### Searching over the biaxial strain in the (11-20) plane for a wanted volume per atom of GeSn (P-6m2)

At which biaxial strain in the (11-20) plane does the volume per atom of GeSn (P-6m2) reach 28.916 Å³? We allow a tolerance of 0.060 Å³ and find the answer with PBEsol calculations in VASP 6.6.1. To answer this, we work with a short list of settings: 0, +1, +2 and +3 %. No other settings can be used for the runs.

To start, we run the calculation at 0 %. It gives 28.518 Å³.

At this point the result is too low. Here a basic fact helps us: stretching a crystal usually gives it more volume. Following it, we choose +2 % for the next run and obtain 29.344 Å³.

A straight line through the last two runs reaches the target at about +1.0 %. The nearest setting available is +1 %, and it gives 28.927 Å³.

That result lies within the tolerance, and we can stop here. The search took three runs.